**Screening of crystals of space group P3_121 for a chosen formation energy**

I searched 10 crystals of space group P3_121 for a formation energy of −2.46 eV/atom within 0.04 eV/atom. The formation energy of each candidate was computed individually with PBE+U in VASP 6.6.1.

The volume per atom of each candidate is known from earlier calculations and is listed in the following table.

| candidate | volume per atom (Å³) |
|---|---|
| Li2EuSiO4 | 11.7 |
| Li2TmNiO4 | 11.6 |
| SrLi2CrO4 | 12.4 |
| CaVAlO5 | 14.3 |
| GdSiBO5 | 11.0 |
| CrSnBO5 | 13.3 |
| VGaO4 | 17.2 |
| MnBSbO5 | 12.1 |
| MnBPO5 | 10.2 |
| EuCu2GeS4 | 21.1 |

In earlier results for crystals of space group P3_121, those with a larger volume per atom mostly had a higher formation energy. I relied on this when choosing the next candidate.

I began with Li2EuSiO4, which gave −3.01 eV/atom. To bring the value up, I chose CrSnBO5, whose volume per atom is larger at 13.3 Å³. Its result was −2.02 eV/atom. A straight line through the last two results put the target at a volume per atom of about 12.6 Å³. Of the remaining candidates, SrLi2CrO4 came nearest (12.4 Å³) and gave −2.48 eV/atom. With this result inside the tolerance, this crystal is the one sought, found after three runs.